**Selecting crystals of space group P3 by their minimum direct gap: a worked example**

Among 10 crystals of space group P3, we look for a minimum direct gap of 0.7 eV with a tolerance of 0.1 eV. The minimum direct gap of each candidate is calculated with PBE in CP2K, one at a time.

From earlier calculations, the formation energy of every candidate is already known:

```
candidate  formation energy (eV/atom)
Si2GePbO8                       -1.79
WSiGe2O8                        -1.85
Cd6Te4SeS                       -0.50
ZrSiGe2O8                       -2.17
ZrSi2GeO8                       -2.49
HfSi2SnO8                       -2.44
Zn6Te4SeS                       -0.56
HfSi2GeO8                       -2.54
SiGe2SnO8                       -1.64
K4TaSbO6                        -1.86
```

The choice is guided by earlier results for crystals of space group P3. In these, the crystals with a higher formation energy mostly have a smaller minimum direct gap. The first calculation is for Cd6Te4SeS and gives 0.3 eV. This is too low, so the next candidate should have a lower formation energy. We take Zn6Te4SeS, whose formation energy is -0.56 eV/atom. It gives 0.7 eV. This crystal meets the target of 0.7 eV within the tolerance. The search ends here, after two runs.